Among 9 crystals that contain zinc, which has a formation energy of -0.467 eV/atom? We accept a deviation of 0.080 eV/atom. The formation energy comes from PBE+U calculations in VASP, one candidate at a time. The mean atomic mass is already known for each candidate.

```
candidate   structure  mean atomic mass (u)
Eu5Zn2Ga7        Cmcm                    98
Zn2Fe3NiO8       R-3m                    35
ZnCrHgO4       P4_322                    55
EuZnBr4        I4_1/a                    89
GdZn10Ru2        Cmcm                    78
K2Zn2Ni4O7   P4_2/mnm                    37
Zn2Fe2OF6       Fd-3m                    34
ZnCrAgF6       P4_2nm                    38
GdZn2Al2Ni       Cmcm                    67
```

In crystals that contain zinc, a higher mean atomic mass tends to come with a higher formation energy. Earlier results show this, and it steers the next pick.

We start with ZnCrHgO4, which gives -1.491 eV/atom. Since the value is too low, the next candidate has a higher mean atomic mass. That is EuZnBr4, with 89 u. Its result is -1.823 eV/atom. The result for EuZnBr4 went the wrong way. The mean atomic mass does not fully control the result. The search continues. Since the value is too low, the next candidate has a higher mean atomic mass. That is Eu5Zn2Ga7, with 98 u. Its result is -0.457 eV/atom. That matches the target of -0.467 eV/atom. The search ends here.